This search seeks the biaxial strain in the (001) plane at which the mean nearest-neighbour distance of BAs (zinc blende) equals 2.096 Å within 0.002 Å, computed with PBEsol in ABINIT 10.8.3. The accessible settings are restricted to 0, +1, +2 and +3 %.

The first run, at 0 %, gives 2.065 Å.

The value is too low. Since stretching a crystal usually moves its atoms apart, the next setting is +2 %, which gives 2.086 Å.

A linear estimate from the last two runs points to about +3.0 %. We run the nearest setting, +3 %, and obtain 2.096 Å.

The result lies within tolerance, so the search stops after three runs.

Below, each run is listed in the order in which it was made.

```
strain (%)  mean nearest-neighbour distance (Å)
0                                         2.065
2                                         2.086
3                                         2.096
```